At which pressure does the lattice parameter a of Ca2FeSbO6 (P2_1/m) reach 5.5055 Å, within 0.0030 Å? Calculations with PBE in VASP 6.6.1 should answer this. The choice is limited to 0, 1.5, 3 and 4.5 GPa. Settings in between can't be run.

At 1.5 GPa, the result is 5.4907 Å.

So far the result is too low. We know that pressure usually shortens the lattice parameters. That points to 0 GPa, which gives 5.5069 Å.

The search ends at 0 GPa, where 5.5069 Å is close enough to 5.5055 Å.